I want the biaxial strain in the (010) plane at which Al2GaInO6 (Cm) has a minimum direct gap of 2.94 eV, to within 0.01 eV. The runs are PBE+D3(BJ) calculations in Quantum ESPRESSO. The geometries come from an earlier relaxation with PBEsol. Runs are possible at -1.5, -0.75, 0, +0.75 and +1.5 % only, so I have to work with those points.

Starting point: 0 %, giving 2.88 eV.

That is too low, and one run does not tell me which way to move, so I try −0.75 % next. It gives 2.94 eV. Close enough to 2.94 eV. I stop the search after two runs.